The biaxial strain in the (001) plane required for the band gap of MgF2 (rutile) to reach 9.646 eV, within a tolerance of 0.010 eV, is located by a series of HSE06@PBE runs in GPAW. The geometries used here were obtained from an earlier relaxation with r2SCAN. Only the settings -3, -2, -1 and 0 % were accessible to the calculations.

An initial run at -2 % yields 9.595 eV. A value below the target is obtained, so a second point is required to establish the trend. At -1 %, 9.524 eV results.

A straight line through the last two runs reaches the target at about -2.7 %. The nearest available setting, -3 %, gives 9.649 eV. With this value, the target of 9.646 eV is reached within the tolerance after three runs, and the search was stopped.